# The mean nearest-neighbour distance of AuSn (NiAs type) as a function of thickness of a film with (10-10) faces

The goal is a mean nearest-neighbour distance of 2.794 Å for AuSn (NiAs type), with a tolerance of 0.002 Å. We vary the thickness of a film with (10-10) faces and calculate each case with PBE in the unnamed plane-wave code. The choice is restricted. Runs are possible at 3.8, 7.6, 11.5 and 15.3 Å, and not at values in between.

At 11.5 Å, the starting point, the value comes out as 2.842 Å. We are above the target so far. To learn which way to go, we calculate at 15.3 Å as well, which gives 2.844 Å.

We moved in the wrong direction. So the next run goes to the other side, to 3.8 Å, which gives 2.794 Å. The result lies within the tolerance, so no further runs are needed.